Which of the crystals of space group P-3m1 has the Young's modulus we are after?

This example shows how to search 10 crystals of space group P-3m1 for a Young's modulus of 48.5 GPa, to within 0.8 GPa, by calculating the Young's modulus of one candidate at a time with PBE+D3(BJ) in GPAW. Here is the formation energy of each candidate, as found in earlier calculations.

```
candidate  formation energy (eV/atom)
TiSnS4                          −0.95
ZrSnSe4                         −0.86
ZrTiS4                          −1.53
ZrSeS                           −1.52
GeSnSe4                         −0.25
ZrSnS4                          −1.12
GeSeS                           −0.26
PtSn2S6                         −0.51
GaInS2                          −0.64
Ge2P2Te                          0.10
```

A helpful pattern from earlier results on crystals of space group P-3m1 is that a higher formation energy usually comes with a lower Young's modulus. We follow it when choosing.

Our first calculation is for TiSnS4, and it gives 66.7 GPa. That is too high, so we pick a crystal with a higher formation energy: GeSnSe4, whose formation energy is −0.25 eV/atom. It gives 48.0 GPa. This is within the tolerance, so this crystal is the one we were looking for.